Which of 12 crystals of space group I4/mmm has a Young's modulus of 61 GPa, within 10 GPa? The Young's modulus is calculated for one candidate at a time with PET-OMAD-S in UPET.

The following table gives the volume per atom of the candidates, taken from earlier calculations.

| candidate | volume per atom (Å³) |
|---|---|
| Ta2AgRu | 15.99 |
| Cd5Te4Se | 26.13 |
| Ti6Ta5NbAl12 | 16.07 |
| TaGa3 | 15.40 |
| BaZn2P2 | 20.51 |
| VRh8 | 13.35 |
| CaPd2P2 | 16.28 |
| TaAl2Ru | 15.06 |
| Ti4Al3Cu | 15.24 |
| VAl3 | 14.39 |
| Zr2TiN3 | 11.06 |
| TiAl3 | 15.60 |

The choice is guided by earlier results for crystals of space group I4/mmm. In these, the crystals with a larger volume per atom mostly have a lower Young's modulus.

We start with VAl3, which gives 217 GPa. To lower the result, we choose a larger volume per atom. The candidate BaZn2P2 (20.51 Å³) gives 85 GPa. The result is above the target. The next choice is a crystal with a larger volume per atom: Cd5Te4Se, at 26.13 Å³. It gives 59 GPa. The value is within the tolerance. This crystal is therefore the one sought, and the search ends after three runs.